# Which of the crystals that contain niobium has the wanted density of states near the Fermi level

The task: among 10 crystals that contain niobium, find one with a density of states near the Fermi level of 0.38 states/eV per atom, within 0.03 states/eV per atom. Each candidate is calculated in turn with PW91 in FLEUR. Structure relaxation was done separately, with PBEsol. For every candidate, the mean atomic mass is known in advance:

```
candidate	mean atomic mass (u)
ZrNbO4 (P4/mmm)	41.4
NbWC (R3m)	96.3
TaNbCo6 (P-6m2)	78.4
Nb3Ag (Cu3Au type)	96.6
NbRu (P4/mmm)	97.0
ZrTaNb2N4 (Pmm2)	64.3
NbN (NiAs type)	53.5
NbInNi2 (P4/mmm)	81.3
Nb2AlC (P6_3/mmc)	56.2
Nb2N (P-31m)	66.6
```

The choice is guided by earlier results. In crystals that contain niobium, a higher mean atomic mass mostly comes with a higher density of states near the Fermi level.

First up: TaNbCo6, with a density of states near the Fermi level of 0.90 states/eV per atom. Too high. We move to a lower mean atomic mass and pick NbN (53.5 u). The result is 0.20 states/eV per atom. The linear estimate is a mean atomic mass of about 59.9 u. Nearest among the rest is Nb2AlC, with 56.2 u. Its result is 0.40 states/eV per atom. The result matches 0.38 states/eV per atom within the tolerance. The search among the crystals stops here.